## Which of the crystals that contain gallium has the wanted mean nearest-neighbour distance

The task is to pick from 14 crystals that contain gallium the one whose mean nearest-neighbour distance is 2.71 Å, to within 0.03 Å. Each candidate in turn is calculated with PET-OMat-S, using UPET. The candidates and their known mean atomic mass are as follows.

```
candidate	structure	mean atomic mass (u)
Ga2TeSe2	P1	85
Ga5AsN4	R3m	48
AlGaB4As6	Cm	49
ScGaBN3	P3m1	28
MnGaS2I	P2/m	63
Ga3BiSbP	P3m1	95
Al5GaP2N4	P31m	27
AlGaInSb3	Cm	96
GaB3SbAs3	R3m	56
Ga2SbP3	I-4m2	59
GaIn2P3	P3m1	65
Al2Ga3As3P2	R3m	55
Al2GaBN4	P3m1	24
Y3Sc2Ga3N8	Cm	42
```

Among crystals that contain gallium, those with a higher mean atomic mass mostly have a larger mean nearest-neighbour distance, according to earlier results. The search follows this.

1. First comes Al2Ga3As3P2, with a result of 2.43 Å.
2. This lies below the target. We move to a higher mean atomic mass and pick Ga2TeSe2 (85 u). It gives 2.46 Å.
3. The value is too low. Next comes AlGaInSb3, whose mean atomic mass is higher, at 96 u. It gives 2.72 Å.

That matches the target of 2.71 Å. The search ends here.